I look for the share of Br replaced by I at which the longitudinal speed of sound of CuBr (zinc blende) comes to 3.503 km/s, within 0.008 km/s, using PBEsol in VASP. I could only run the calculations at 0, 25, 50, 75 and 100 %.

At 25 %, the first result is 3.557 km/s. This is above the target, and one run does not show which way to move. A second run at 75 % gives 3.442 km/s. Drawing a straight line through the last two results, I expect the target at about 48 %. At 50 %, the nearest setting, I get 3.501 km/s. This falls within the tolerance, so I ended the search.